Sought: the strain along [110] under uniaxial stress at which YSc2InN4 (I4/mmm) has a density of 5.90 g/cm³, within 0.01 g/cm³. Calculations with PET-MAD-S 1.6 in UPET. Runs are possible only at -4.5, -3, -1.5 and 0 %.

First run at 0 % gives 5.77 g/cm³.

The result is too low, and stretching a crystal usually lowers its density. The search therefore continues with -1.5 %, giving 5.82 g/cm³.

The last two runs, joined by a straight line, put the target near -3.9 %. At -4.5 %, the closest setting available: 5.92 g/cm³.

Since the target falls between the runs at -4.5 % and -1.5 %, -3 % is next. It gives 5.87 g/cm³.

Search ended without a match. Results for the adjacent settings -4.5 % and -3 % enclose 5.90 g/cm³ but are outside tolerance. -4.5 % comes closest with 5.92 g/cm³, and a straight line between the two crosses the target near -3.9 %.